We sought the strain along [0001] under uniaxial stress at which the mean nearest-neighbour distance of CuSn (NiAs type) reaches 2.588 Å, within 0.003 Å. The mean nearest-neighbour distance was calculated with PBEsol in the unnamed plane-wave code. Only -2, -1, 0, +1 and +2 % are available as settings for the runs.

Starting at -1 %, we obtain 2.574 Å. It is known that stretching a crystal usually moves its atoms apart. The result so far was too low, so the next setting was +1 %. This gave 2.600 Å. A straight line through the last two runs reaches the target at about +0.1 %. The nearest available setting is 0 %, which gives 2.587 Å. This meets the target within the tolerance. The search required three runs.